Determination of the volume per atom that gives Y (Pm-3m) a prescribed pressure

Calculations with revPBE in VASP are used to find the volume per atom at which the pressure of Y (Pm-3m) comes to 0.7 GPa, allowing a deviation of 0.3 GPa. Only the settings 31.921, 33.373, 34.824, 37.726, 39.177 and 40.628 Å³ are accessible to calculation.

A first calculation at 40.628 Å³ yields -2.5 GPa. The next run uses 37.726 Å³ and gives -1.0 GPa. This setting was chosen because the value so far was too low, and a smaller volume means a higher pressure. Drawing a straight line through the two most recent results, one expects the target at roughly 34.4 Å³. At 34.824 Å³, the nearest setting to this, the value is 0.9 GPa. It agrees with the target of 0.7 GPa within the tolerance, which concludes the search.